# Selection by Debye temperature from crystals of four elements

This entry searches 15 crystals of four elements for a Debye temperature of 443.74 K within 20.00 K, calculating one candidate at a time by PET-OMAD-S+D3(BJ) in UPET.

I list the mean nearest-neighbour distance of each candidate as found in earlier calculations.

| candidate | structure | mean nearest-neighbour distance (Å) |
|---|---|---|
| SiGeSe2S2 | P1 | 2.20 |
| Cs4Pb4BrCl11 | Pm | 2.92 |
| ZrHf3Pb4S12 | Pm | 2.55 |
| Si2Ge3SnN8 | Pm | 1.79 |
| Sc5GaIn2N8 | Cm | 2.19 |
| Zr3HfSi4Se4 | I4mm | 2.64 |
| Li2NbBiO6 | R3 | 2.00 |
| AlInBiP | Pm | 2.51 |
| YSc2InN4 | Cmmm | 2.28 |
| Sc4AlInN6 | C2/m | 2.16 |
| Al4GaInN6 | Cm | 1.90 |
| Mg3Zn3Al4N8 | C2 | 1.93 |
| Mg2ZnCdSe4 | P3m1 | 2.50 |
| GaInBN3 | Cm | 1.73 |
| Zn5TeSeS3 | Imm2 | 2.36 |

For crystals of four elements, earlier results show that a lower Debye temperature mostly comes with a larger mean nearest-neighbour distance. This guides my choice among the candidates.

1. Si2Ge3SnN8 comes first and gives 544.48 K.
2. That is too high, so I turn to a crystal with a larger mean nearest-neighbour distance: Mg3Zn3Al4N8, whose mean nearest-neighbour distance is 1.93 Å. It gives 610.81 K.
3. The result for Mg3Zn3Al4N8 moved away from the target, against the rule of thumb, so mean nearest-neighbour distance is not all that counts. I continue the search. Since the result lies above the target, I choose a candidate with a larger mean nearest-neighbour distance. It is SiGeSe2S2 (2.20 Å), and the result is 247.07 K.
4. The linear estimate through the last two points is a mean nearest-neighbour distance of 2.05 Å. The nearest candidate still open is Li2NbBiO6, with 2.00 Å. The result is 426.28 K.

This crystal meets the target of 443.74 K, so the search ends here.